At which strain along [010] under uniaxial stress does the mean nearest-neighbour distance of Mg3Zn3Al4N8 (C2) reach 1.926 Å, within 0.001 Å? We answer this with r2SCAN calculations in VASP. Keep in mind that runs can be done at -3, -1.5, 0, +1.5 and +3 % and nowhere in between.

A first run at 0 % gives 1.940 Å. The value is too high. Since stretching a crystal usually moves its atoms apart, the next setting to try is -1.5 %, which gives 1.932 Å.

Draw a straight line through the last two results: it hits the target near -2.6 %. The nearest setting we can use is -3 %, and it gives 1.925 Å. That is close enough to the target of 1.926 Å, and we are done after three runs.